## Searching crystals of space group R-3c that contain hydrogen for a target density

The question is which of 12 crystals of space group R-3c that contain hydrogen has a density of 14.0 g/cm³, to within 0.5 g/cm³. We answer it with PBE calculations in VASP 6.6.1, one candidate at a time.

For every candidate, the mean atomic mass is already known and appears in the following table.

| candidate | mean atomic mass (u) |
|---|---|
| AlH3 | 7.5 |
| Ta2H3 | 73.0 |
| Rb3H2 | 51.7 |
| SnH3 | 30.4 |
| Mg3H2 | 15.0 |
| Be2H3 | 4.2 |
| Sc3H2 | 27.4 |
| MoH3 | 24.7 |
| Na2H3 | 9.8 |
| Sn3H2 | 71.6 |
| Ta3H2 | 109.0 |
| CuBiH3 | 55.1 |

Among crystals of space group R-3c that contain hydrogen, a higher mean atomic mass mostly goes with a higher density in earlier results. We use this trend to choose the next candidate. We start with Rb3H2, whose density comes out at 2.3 g/cm³. To bring the value up, we select Ta3H2, whose mean atomic mass of 109.0 u is higher, and obtain 15.2 g/cm³. To bring the value down, we select Ta2H3, whose mean atomic mass of 73.0 u is lower, and obtain 13.9 g/cm³. This crystal meets the requirement, and no further candidates need checking.